## Volume per atom of TaMoN2 (P-6m2) as a function of pressure

We search for the pressure that brings the volume per atom of TaMoN2 (P-6m2) to 10.41 Å³ ± 0.01 Å³, using PBE in Quantum ESPRESSO. Runs are restricted to 0, 2, 4 and 6 GPa, with no intermediate settings possible.

The search begins at 6 GPa, with a result of 10.29 Å³. The value so far is too low. Since pressure lowers the volume per atom, the next run uses 4 GPa, which gives 10.35 Å³.

By a linear estimate, the target lies at about 2.0 GPa. The next run uses 2 GPa, the nearest available, and gives 10.41 Å³. That matches the target of 10.41 Å³ within the tolerance, and the search stops here.